The aim is to find the pressure that gives GaB3P2N2 (Amm2) a mean nearest-neighbour distance of 1.7593 Å, within 0.0004 Å. This is worked out with a series of calculations using PBEsol in Quantum ESPRESSO. Only 0, 1.5, 3 and 4.5 GPa are available as settings for the runs.

The first run, at 0 GPa, gives 1.7681 Å. The value so far is too high. Since pressure usually brings the atoms closer together, the next setting to try is 1.5 GPa, which gives 1.7653 Å. A linear estimate from the last two runs points to about 4.7 GPa. The nearest setting we can use is 4.5 GPa, and it gives 1.7594 Å. That is within the tolerance, so the search ends here after three runs.

For reference, here are all the runs, in the order they were carried out.

| pressure (GPa) | mean nearest-neighbour distance (Å) |
|---|---|
| 0 | 1.7681 |
| 1.5 | 1.7653 |
| 4.5 | 1.7594 |